Target: an elastic constant C13 of 15.24 GPa, within 2.00 GPa. Candidates: 9 crystals of space group I4/mmm that contain oxygen. Method: SevenNet-l3i5 in SevenNet 0.13.0, one candidate per run. The mean nearest-neighbour distance of the candidates, from earlier calculations, is listed below.

| candidate | mean nearest-neighbour distance (Å) |
|---|---|
| Ca5Se4O | 2.709 |
| Sr2AgO4 | 2.152 |
| Na2BeO2 | 1.813 |
| Ba5Se4O | 3.072 |
| Ba2Sr2P2O | 2.823 |
| Sr2Ti2P2OF2 | 2.378 |
| Ce2AuO4 | 2.270 |
| Mg4Sb2O | 2.394 |
| Zn2CuO3 | 2.144 |

Among crystals of space group I4/mmm that contain oxygen, those with a larger mean nearest-neighbour distance mostly have a lower elastic constant C13, according to earlier results. The search uses this trend. We start with Sr2Ti2P2OF2. It gives 47.50 GPa. Since the value is too high, we try Ca5Se4O. Its mean nearest-neighbour distance of 2.709 Å is larger. The result is 23.74 GPa. The last two results suggest, by a linear estimate, a mean nearest-neighbour distance of about 2.827 Å. Ba2Sr2P2O is closest among those left, at 2.823 Å. It yields 18.99 GPa. This is too high, so a crystal with a larger mean nearest-neighbour distance is next: Ba5Se4O, with 3.072 Å. It gives 16.37 GPa. It meets the target within the tolerance. The search ends after four runs.